Among 8 crystals of space group P-43m, which one has a shear modulus of 24.31 GPa? The tolerance is 1.00 GPa. Candidates are calculated one after another with PBE+D3(BJ) in CP2K.

The table below gives the formation energy of each candidate, taken from earlier calculations.

```
candidate  formation energy (eV/atom)
GePb4C3                        1.2992
In4SbP3                       −0.1004
Cd4Te3Se                      −0.3941
Ga4As3P                       −0.3436
GeSn4C3                        0.8480
Al4Sb3As                      −0.1449
Zn4Te3Se                      −0.4418
Cd4TeSe3                      −0.4893
```

The choice of candidates follows a trend seen in earlier results for crystals of space group P-43m. In these, a higher formation energy usually comes with a higher shear modulus.

The calculation for Al4Sb3As comes first. It yields 32.32 GPa. This is too high. A crystal with a lower formation energy is next: Cd4TeSe3, with −0.4893 eV/atom. It gives 12.87 GPa. From a linear estimate through the last two points, the target lies at a formation energy of about −0.2867 eV/atom. Ga4As3P, at −0.3436 eV/atom, comes closest and returns 45.88 GPa. The target is estimated at a formation energy of about −0.4388 eV/atom by a straight line through the last two points, and Zn4Te3Se, with −0.4418 eV/atom, is the closest remaining choice. It gives 23.72 GPa. This is the crystal that was looked for. No further candidates need to be checked.